Question: at which biaxial strain in the (0001) plane does the volume per atom of Ni2CuSn (P3m1) reach 12.84 Å³, within 0.05 Å³? The answer is obtained from r2SCAN calculations in the unnamed plane-wave code. Calculations are available only at -4.5, -3, -1.5 and 0 %.

Run 1: 0 %, result 12.99 Å³.

The result is too high. The next setting, −3 %, was taken on the side indicated by the fact that stretching a crystal usually gives it more volume. It gave 12.54 Å³.

A straight line through the last two runs reaches the target at about −1.0 %. The nearest available setting is −1.5 %, which gives 12.74 Å³.

The target 12.84 Å³ lies between the results for −1.5 % and 0 %, which are adjacent settings. Neither is within the tolerance. Of the two, −1.5 % is closer (12.74 Å³). A straight line between them gives about −0.9 % for the target.